For SiGeSn2 (P-4m2), the pressure giving a mean nearest-neighbour distance of 2.548 Å within 0.004 Å is located with PET-MAD-S 1.6 calculations in UPET 0.3.1. Runs are restricted to 0, 1.5, 3, 4.5 and 6 GPa, and no other settings can be used.

A first run is made at 0 GPa, giving 2.626 Å. It is known that pressure usually brings the atoms closer together. With the current value too high, 3 GPa was therefore chosen next, and 2.583 Å was obtained. Linear estimation from the last two runs gives about 5.4 GPa. The run is made at 6 GPa, the closest available, with the result 2.548 Å. Since the target is reached within the tolerance, the search is complete.